**A search over biaxial strain in its plane for a chosen film height of HfTeS (single layer)**

This search concerned the biaxial strain in its plane needed for HfTeS (single layer) to reach a film height of 3.162 Å, within 0.007 Å. The film height was calculated with PBEsol, using GPAW 26.7.0. Runs were possible at -1.2, 0, +1.2 and +2.4 % and at no intermediate or further settings.

The first value obtained, at 0 %, was 3.208 Å. Too high a value had been obtained, and with only one run the direction was unclear. At +1.2 %, the second run gave 3.163 Å. The search was therefore finished, having reached 3.162 Å within the tolerance.